## Selecting from crystals that contain chromium on the basis of elastic constant C13

Which of 14 crystals that contain chromium has an elastic constant C13 of 55.5 GPa, within 5.0 GPa? The elastic constant C13 is calculated with PET-OMat-S in UPET 0.3.1 for one candidate at a time.

Values of the mean nearest-neighbour distance for all candidates are available from earlier calculations and appear below.

```
candidate,structure,mean nearest-neighbour distance (Å)
MnCrTe2,P4/mmm,2.86
GdCrGe3,P6_3/mmc,2.61
CrFeSb2,P-3m1,2.64
CsYCr2O6,P4/mmm,2.09
Sr2ZrCrO6,P4/mmm,2.12
Cr2W3N5,P-6m2,2.12
NbCrW2N4,P3m1,2.15
TiTa2CrN4,P3m1,1.96
CrW3CN3,P3m1,2.15
CrPtTe2,P-3m1,2.81
CrP2,P6/mmm,2.45
ZrTi6CrC4,P-6m2,2.24
Cr4AlSnC2,P-6m2,2.18
CrAgTe2,P-3m1,2.84
```

Among crystals that contain chromium, a larger mean nearest-neighbour distance has mostly gone with a lower elastic constant C13 in earlier results, and this guides the search.

The first candidate is CsYCr2O6, and its elastic constant C13 comes out as 81.1 GPa. Next, because the value is too high, comes Cr4AlSnC2, whose mean nearest-neighbour distance of 2.18 Å is larger. Its result is 95.0 GPa. Here the rule of thumb fails: Cr4AlSnC2 moved the result away from the target, and the mean nearest-neighbour distance is clearly not all that counts. The search proceeds. Since the result is too high, the next candidate has a larger mean nearest-neighbour distance. This is CrP2, at 2.45 Å, and it gives 76.5 GPa. By a linear estimate from the last two results, the target corresponds to a mean nearest-neighbour distance of about 2.76 Å. The closest remaining candidate, CrPtTe2 at 2.81 Å, gives 54.7 GPa. The crystal thus meets the target within the tolerance, and the search ended.